The question is which pressure gives TiIr3 (Cu3Au type) a Fermi velocity of 4.810 ×10⁵ m/s, allowing 0.008 ×10⁵ m/s. It is settled by TPSS calculations in VASP. Calculations are available only at the following settings: 0, 2, 4, 6 and 8 GPa.

The first run, at 0 GPa, gives 4.726 ×10⁵ m/s.

Too low a value at the very first setting, which lies at one end of the range, leaves settings on one side only. Of these, 2 GPa is tried next and gives 4.768 ×10⁵ m/s.

The last two runs, joined by a straight line, point to roughly 4.0 GPa. 4 GPa is the closest setting available and yields 4.809 ×10⁵ m/s.

That result meets the target of 4.810 ×10⁵ m/s within the tolerance, so no further runs are needed.